We're looking through 13 crystals that contain phosphorus for a band gap of 1.209 eV, with a tolerance of 0.040 eV. The band gap of each candidate is calculated with G0W0@PBE in VASP as we go. For the structures, we used ones already relaxed with PBE, a separate method from the one used here.

What we have to start with is the mean atomic mass of each one:

| candidate | mean atomic mass (u) |
|---|---|
| Ga4AsP3 (P-43m) | 55.8 |
| Ga3InP4 (P-43m) | 56.0 |
| GaIn3P4 (P-43m) | 67.3 |
| Al2GaInAsP3 (Pmm2) | 50.8 |
| AlGaIn2As2P2 (Pmm2) | 67.3 |
| Al4SbAsP2 (P-42m) | 45.8 |
| AlGa3P4 (P-43m) | 45.0 |
| Ga4As3P (Pmm2) | 66.8 |
| AlGa3P4 (P-4m2) | 45.0 |
| ScInPN (P3m1) | 51.2 |
| AlGa3P4 (Amm2) | 45.0 |
| GePN3 (Amm2) | 29.1 |
| AlGaIn2P4 (P-4m2) | 56.3 |

We can lean on earlier results here. For crystals that contain phosphorus, a higher mean atomic mass mostly comes with a smaller band gap.

1. We start with Al2GaInAsP3, whose band gap comes out as 2.006 eV.
2. The value is too high. A crystal with a higher mean atomic mass is taken next, GaIn3P4 (67.3 u), and gives 1.094 eV.
3. From a straight line through the last two results, we'd want a mean atomic mass around 65.2 u. That points to Ga4As3P (66.8 u), with a result of 1.216 eV.

So the search is over, since this crystal is the one being looked for.